**A crystal with the wanted band gap among crystals that contain magnesium**

The question was which of these 12 crystals that contain magnesium has a band gap of 3.7 eV, give or take 0.1 eV. I ran the candidates one by one with PBE+D3(BJ) in GPAW. I didn't relax the structures with the method used here. They had been relaxed with PBE beforehand.

Here are the candidates with their known mean atomic masses:

```
candidate,structure,mean atomic mass (u)
Mg4Te3Se,P3m1,69.9
Mg3HgS4,P3m1,50.2
Mg3ZnO4,Pmmm,25.3
MgZnSe2,P3m1,61.9
MgZn2CdO4,P1,41.4
MgZnCd2Se4,Pm,78.8
MgGa2O4,spinel,32.5
Mg3ZnO4,Cmmm,25.3
MgZnO2,P4/nmm,30.4
MgCdSe2,P3m1,73.7
MgTe,wurtzite,76.0
MgH2,rutile,8.8
```

Earlier results for crystals that contain magnesium show that those with a higher mean atomic mass mostly have a smaller band gap. I used that to pick the next candidate.

MgZnCd2Se4 came first, with a result of 1.0 eV. The result was below the target. So I went to a lower mean atomic mass and chose MgH2 (8.8 u). That gave 3.7 eV. This one fits, so I stopped here.